# Finding a crystal with a set elastic constant C11 among crystals of four elements

Target: an elastic constant C11 of 94.0 GPa, with a tolerance of 8.0 GPa. Candidates: 9 crystals of four elements. Each is calculated in turn with SevenNet-0 in SevenNet.

We start from the mean nearest-neighbour distance of each candidate, known from earlier calculations:

```
candidate           mean nearest-neighbour distance (Å)
Mn2Fe3Ni4Pd (P4mm)                                2.480
Ti4Fe2CN (P-3m1)                                  2.222
ZnCd4Te4Se (R3m)                                  2.761
CaIn2SbP (P6_3mc)                                 2.827
Ba2TiNbS6 (P-3m1)                                 2.657
Ba2ZrTiO6 (P4mm)                                  2.201
MgZnCd2O4 (P-4m2)                                 2.069
CaZrAl2O6 (P4/mmm)                                1.987
TaSn2BiO6 (R-3)                                   2.127
```

We choose candidates with one rule in mind: in earlier results for crystals of four elements, those with a larger mean nearest-neighbour distance mostly had a lower elastic constant C11.

First up is ZnCd4Te4Se, which gives 49.7 GPa. The result is below the target, which points to a crystal with a smaller mean nearest-neighbour distance. For Ba2TiNbS6, with a mean nearest-neighbour distance of 2.657 Å, the value obtained is 67.5 GPa. The linear estimate from the last two results points to a mean nearest-neighbour distance near 2.502 Å. The nearest remaining crystal is Mn2Fe3Ni4Pd (2.480 Å), which gives 192.6 GPa. The search comes up empty this time. Every result so far, together with the rule we followed, points to a mean nearest-neighbour distance between 2.480 Å and 2.657 Å for the wanted crystal. Yet no untried candidate has a value in that window. Ba2TiNbS6 came closest, with 67.5 GPa.